Calculations with optB88-vdW, run in CP2K 2026.2, are used to find the strain along [111] under uniaxial stress at which KH (rock salt) has a mean nearest-neighbour distance of 2.8076 Å to within 0.0010 Å. Calculations are restricted to -2, -1, 0, +1 and +2 %, with no values in between.

The search starts at 0 %, which gives 2.8050 Å. +2 % is chosen next because the value is too low and stretching a crystal usually moves its atoms apart. It gives 2.8165 Å.

With the target bracketed by 0 % and +2 %, the next run is at +1 %, which gives 2.8104 Å. Between 0 % and +1 % the result crosses 2.8076 Å, but no available setting gets close enough. The nearer of the two is 0 % (2.8050 Å). A straight-line estimate places the target at about +0.5 %.